### Tuning the longitudinal speed of sound of InAs (zinc blende) by share of As replaced by P

The aim is to find the share of As replaced by P that gives InAs (zinc blende) a longitudinal speed of sound of 4.166 km/s, to within 0.030 km/s. Runs with revPBE+D3(BJ) in SIESTA settle the question. Runs are available only at the following settings: 25, 50, 75 and 100 %.

The first run, at 100 %, gives 4.781 km/s. A first run at the edge of the range gave too high a value. There is nothing further out to try, so the search moves inward to 75 %, which yields 4.538 km/s. From a straight line through the two latest results, the target should be reached at roughly 37 %. At 25 %, the nearest setting available, the result is 4.173 km/s. This is close enough to 4.166 km/s, so no further runs are needed.

The table below lists all of these runs in the order in which they were made.

```
share replaced (%),longitudinal speed of sound (km/s)
100,4.781
75,4.538
25,4.173
```